This search varies the share of S replaced by Te for PbS (rock salt). The target Debye temperature is 187 K, within 2 K. Each run is a calculation with PBE in VASP. Only the settings 0, 25, 50, 75 and 100 % can be computed.

Start at 100 %. The run gives 175 K. The value from the first run is too low. That run used an extreme setting, so only one direction is left. We take 75 % next. The result is 183 K. Right direction, too short a step. Next run further on, at 25 %: 205 K. Since the target lies between the results at 25 % and 75 %, the next run is at 50 %. It gives 192 K. Between 50 % and 75 % there is no further setting. The target 187 K lies between their results. Neither is within the tolerance. We report 75 % as the closest, with 183 K. A straight line through the two results gives about 64 %.